**LiBr (rock salt): finding the share of Li replaced by Cs that gives the wanted Debye temperature**

Target: a Debye temperature of 126 K for LiBr (rock salt), within 5 K. To get there, the share of Li replaced by Cs is changed and each run is calculated in Quantum ESPRESSO 7.5 with PBEsol. Runs can be done only at 0, 25, 75 and 100 %.

At 100 % the result is 113 K.

Too low on the first run, which already used an extreme setting. The remaining choices all lie on one side. Trying 75 %: 126 K. This meets the target of 126 K. Search ends.